Goal: find the thickness of a hydrogen-capped film with (110) faces at which the minimum direct gap of SnC (zinc blende) reaches 2.4 eV, within 0.1 eV. Calculations with PBE in GPAW. Only 3.6, 5.4, 7.2 and 9 Å are open for calculation.

Starting at 9 Å: 1.7 eV. Too low on the first run, which already used an extreme setting. The search can only continue on the opposite side. 5.4 Å gives 2.5 eV. Close enough to the target of 2.4 eV. Search finished.